## Determination of the biaxial strain in the (100) plane at which YTaBr7Cl (P1) attains a given in-plane stress

The in-plane stress of YTaBr7Cl (P1) is to be brought to 0.23 GPa, with a tolerance of 0.03 GPa, by varying the biaxial strain in the (100) plane. All values are obtained from PBE+D3(BJ) calculations in GPAW 26.7.0. The settings at which a calculation may be performed are restricted to -2.4, -1.2, +1.2 and +2.4 %.

The search is begun at -2.4 %, where -0.18 GPa is found. It is known that more stretching needs more tensile stress. With the current value too low, the setting is therefore moved to -1.2 %, and -0.03 GPa is obtained.

Drawing a straight line through the two most recent results places the target at about +0.9 %. The calculation is carried out at +1.2 %, the setting closest to this, giving 0.24 GPa. This value is accepted, as it lies within the tolerance of the target.